Setting the volume per atom of Sr2Si (Pnma) by biaxial strain in the (010) plane

Target: a volume per atom of 33.1 Å³ ± 0.1 Å³ for Sr2Si (Pnma). Setting varied: biaxial strain in the (010) plane. Method: PET-MAD-S 1.6 in UPET. Runs are available only at -1.5, -0.75, 0, +0.75 and +1.5 %.

We begin at 0 % and obtain 33.3 Å³. The result so far is too high. Since stretching a crystal usually gives it more volume, the next run uses −1.5 %, which gives 32.7 Å³. A linear estimate from the last two runs puts the target near −0.50 %. The closest setting available is −0.75 %, and it yields 33.0 Å³. This is within the tolerance, and the search ends.

The complete set of runs, in the order they were made, appears in the table below.

```json
[
  {"strain (%)": 0, "volume per atom (Å³)": 33.3},
  {"strain (%)": -1.5, "volume per atom (Å³)": 32.7},
  {"strain (%)": -0.75, "volume per atom (Å³)": 33.0}
]
```